The question here is at which biaxial strain in the (001) plane the in-plane stress of ReMoTe2S2 (Imm2) reaches -1.69 GPa, within 0.10 GPa. We answer it with PBEsol calculations in VASP. The available settings are limited to -1.6, -0.8, +0.8 and +1.6 %.

Starting at +0.8 %, the result is 0.69 GPa.
Our current value is too high, and more stretching needs more tensile stress. The search therefore moves to -0.8 %, which gives -0.83 GPa.
The last two runs, joined by a straight line, put the target at roughly -1.71 %. At -1.6 %, the closest setting to that, the result is -1.74 GPa.
That is within the tolerance, so the search ends here.

The following table gathers every run described so far, listed in the order they were made.

```
strain (%)  in-plane stress (GPa)
0.8                          0.69
-0.8                        -0.83
-1.6                        -1.74
```